# The volume per atom of LiAlO2 (R-3m) as a function of strain along [0001] under uniaxial stress, with a search for a target value

I look for the strain along [0001] under uniaxial stress at which the volume per atom of LiAlO2 (R-3m) comes to 7.889 Å³, within 0.005 Å³, using r2SCAN in the unnamed code. The available settings are -1.5, -1, -0.5 and 0 %, and I have no runs between them.

The run at 0 % comes first and gives 7.994 Å³.

The value so far is too high. Since stretching a crystal usually gives it more volume, I moved to -1 %, which gave 7.924 Å³.

A linear estimate from the last two runs puts the target near -1.50 %, so I run at -1.5 %, the closest available setting. It gives 7.889 Å³.

That is close enough to the target of 7.889 Å³, and the search ends here.